Among 12 crystals of space group P-4m2, the one with a minimum direct gap of 1.310 eV, within 0.090 eV, is sought. The minimum direct gap is calculated with TPSS in VASP 6.6.1 for one candidate at a time. Prior to these calculations, all structures were relaxed with PBEsol.

Before the search, the mean atomic mass of each candidate is already available, as shown in the following table.

```
candidate  mean atomic mass (u)
RbYCdN2                      63
MgCd3Te4                    109
YNbO4                        41
CdHgS2                       94
Zn2SeS                       60
CsYCdN2                      72
ZrTiO4                       34
ScNbO4                       34
LaNbO4                       49
AlGa7As8                     70
ZrHfO4                       56
AlBN2                        16
```

Earlier results for crystals of space group P-4m2 show that those with a higher mean atomic mass mostly have a smaller minimum direct gap. This is used to guide the choice of candidates.

The first candidate is ScNbO4, for which a minimum direct gap of 2.227 eV is obtained.

A higher mean atomic mass is sought in the next candidate because the last result lies above the target. This leads to ZrHfO4, with 56 u, which gives 4.550 eV.

The calculation of ZrHfO4 does not follow the rule of thumb, as the result moved away from the target. Other factors besides the mean atomic mass are thus involved, and the search continues. A higher mean atomic mass is sought in the next candidate because the last result lies above the target. This leads to MgCd3Te4, with 109 u, which gives 1.342 eV.

This is within the tolerance around the target of 1.310 eV, so this crystal is the one sought. The search is ended after three runs.